Among 14 crystals that contain nitrogen, we want one whose minimum direct gap comes to 4.61 eV, within 0.20 eV. The calculations use PBE0@PBE in GPAW, one candidate at a time. The crystal structures themselves come from an earlier relaxation with PBE+D3(BJ), a separate method. The mean atomic mass is already known for every candidate. Here it is:

<table>
<tr><th>candidate</th><th>structure</th><th>mean atomic mass (u)</th></tr>
<tr><td>AlB3PN3</td><td>Pmm2</td><td>16.6</td></tr>
<tr><td>Al2GaBN4</td><td>Cm</td><td>23.8</td></tr>
<tr><td>InBAsN</td><td>P-6m2</td><td>53.6</td></tr>
<tr><td>AlB7N8</td><td>Cmm2</td><td>13.4</td></tr>
<tr><td>AlB3N4</td><td>Imm2</td><td>14.4</td></tr>
<tr><td>ZrBrN</td><td>Pmmn</td><td>61.7</td></tr>
<tr><td>ZrNCl</td><td>Pmmn</td><td>46.9</td></tr>
<tr><td>AlBAsN</td><td>P-6m2</td><td>31.7</td></tr>
<tr><td>GaBAsN</td><td>P-6m2</td><td>42.4</td></tr>
<tr><td>HfNCl</td><td>Pmmn</td><td>76.0</td></tr>
<tr><td>AlB7N8</td><td>Amm2</td><td>13.4</td></tr>
<tr><td>AlB7P2N6</td><td>Cm</td><td>15.5</td></tr>
<tr><td>AlGaB2N4</td><td>P-6m2</td><td>21.8</td></tr>
<tr><td>LiNO3</td><td>R3m</td><td>13.8</td></tr>
</table>

We can use a trend seen in earlier results for crystals that contain nitrogen. Those with a higher mean atomic mass mostly have a smaller minimum direct gap, which tells us where to look. We start with HfNCl. Its minimum direct gap comes out as 4.01 eV. The value is below the target. We move to a lower mean atomic mass and pick ZrBrN, with 61.7 u, which gives 3.76 eV. Here the rule of thumb fails, since ZrBrN gives a value further from the target. The mean atomic mass is not all that matters, so we keep searching. Since the result is too low, the next candidate should have a lower mean atomic mass. We take ZrNCl (46.9 u) and get 3.79 eV. Too low. So we look for a lower mean atomic mass and choose AlBAsN, at 31.7 u. Its result is 1.56 eV. This time the rule of thumb did not work: the result for AlBAsN moved away from the target. Other things besides the mean atomic mass matter, and the search goes on. To bring the value up, we go to a crystal with a lower mean atomic mass: AlB7N8 (Cmm2), at 13.4 u. This gives 6.16 eV. The linear estimate from the last two results is a mean atomic mass of about 19.6 u. Among those left, AlGaB2N4 is nearest at 21.8 u, and its result is 4.52 eV. This is the one we were after, with the target of 4.61 eV met, and the search ends after six runs.